Search over strain along [001] under uniaxial stress for a target minimum direct gap of Lu2S3 (Pnma)

Calculations with HSE06 in VASP are used to find the strain along [001] under uniaxial stress at which the minimum direct gap of Lu2S3 (Pnma) comes to 1.577 eV, within 0.005 eV. Before the values were calculated, the structures were relaxed with r2SCAN. Runs are possible at -2, -1, 0, +1 and +2 % and at no other settings.

A first run was made at 0 %, giving 1.532 eV.

A second run at +2 % was needed, because the value was too low and one run alone gives no direction. It yielded 1.577 eV.

This agrees with the target of 1.577 eV within the tolerance. The search is therefore completed, after two runs.